**Finding the biaxial strain in the (0001) plane that sets the in-plane stress of Al2AsP (R3m)**

We look for the biaxial strain in the (0001) plane at which Al2AsP (R3m) has an in-plane stress of 1.4 GPa. A deviation of up to 0.1 GPa is accepted. Each run is a GFN1-xTB calculation with tblite 0.8.0. The list of possible settings is fixed: -1, -0.5, +0.5 and +1 %. Runs at other settings are not possible.

The search begins at -1 %, with a result of -1.5 GPa.

The search stands at a value that is too low. It is known that more stretching needs more tensile stress. Following that, the next setting is -0.5 %. It gives -0.8 GPa.

The last two runs suggest, by a straight line, a setting of about +1.07 %. The closest we can use is +1 %. It gives 1.4 GPa.

That is within the tolerance of the target. The search ends here.